## Screening crystals of space group I4/mmm that contain germanium by density of states near the Fermi level

This search goes through 11 crystals of space group I4/mmm that contain germanium to find one with a density of states near the Fermi level of 0.46 states/eV per atom within 0.03 states/eV per atom. Candidates are calculated one by one using LDA (VWN) in FLEUR. Structure relaxation was done beforehand, using PBEsol.

We already know the mean atomic mass of all candidates. Here it is:

```json
[
  {"candidate": "ReGe2", "mean atomic mass (u)": 110.5},
  {"candidate": "TaGe2", "mean atomic mass (u)": 108.7},
  {"candidate": "YRu2Ge2", "mean atomic mass (u)": 87.3},
  {"candidate": "LaCo2Ge2", "mean atomic mass (u)": 80.4},
  {"candidate": "LaAu2Ge2", "mean atomic mass (u)": 135.6},
  {"candidate": "YFe2Ge2", "mean atomic mass (u)": 69.2},
  {"candidate": "MoGe2", "mean atomic mass (u)": 80.4},
  {"candidate": "LaRh2Ge2", "mean atomic mass (u)": 98.0},
  {"candidate": "WGe2", "mean atomic mass (u)": 109.7},
  {"candidate": "ScNi2Ge2", "mean atomic mass (u)": 61.5},
  {"candidate": "LaRu2Ge2", "mean atomic mass (u)": 97.3}
]
```

We can use a trend from earlier results here. For crystals of space group I4/mmm that contain germanium, those with a higher mean atomic mass mostly have a lower density of states near the Fermi level.

For TaGe2, the first crystal we try, the result is 0.28 states/eV per atom. That is too low, so we move to a crystal with a lower mean atomic mass: LaRu2Ge2, at 97.3 u. It gives 0.47 states/eV per atom. Its value is close enough to 0.46 states/eV per atom, which makes it the crystal we wanted. The search took two runs.